# Matching a target effective hole mass within a set of crystals that contain silicon

Which of 10 crystals that contain silicon has an effective hole mass of 2.5 mₑ, within 0.1 mₑ? To find out, we calculate the effective hole mass for one candidate after another with r2SCAN in GPAW 26.7.0.

Earlier calculations already give the band gap of each candidate, as listed in the table below.

| candidate | band gap (eV) |
|---|---|
| Ti3Si5C8 (P-4) | 1.3 |
| Mg4SiGeO8 (P3m1) | 4.8 |
| SiGe3O8 (P2/m) | 3.0 |
| Si5Ge3Sn2 (Cm) | 0.3 |
| Sc2AlInSi4O14 (C2) | 4.6 |
| TiSiO4 (P-3m1) | 3.8 |
| Y12SiO20 (I23) | 3.5 |
| MgZnSi2As4 (I-4) | 1.5 |
| ScInSi2O7 (C2) | 4.3 |
| Be2SiGeAs4 (I-4) | 0.9 |

For crystals that contain silicon, earlier results suggest that the band gap and the effective hole mass mostly rise together, so those with a larger band gap tend to have a larger effective hole mass. This guides the choice. A first calculation for MgZnSi2As4 gives an effective hole mass of 0.2 mₑ. Because the result is too low, we choose Mg4SiGeO8 next, whose band gap of 4.8 eV is larger. Its value is 3.7 mₑ. From a straight line through the previous two points, the target should correspond to a band gap near 3.7 eV. TiSiO4, with 3.8 eV, is the closest candidate left and comes out at 1.2 mₑ. A straight line through the last two results puts the target at a band gap of about 4.3 eV. Of the remaining candidates, ScInSi2O7 comes nearest with 4.3 eV, and it gives 2.5 mₑ. This crystal meets the tolerance, and the search closes after four runs.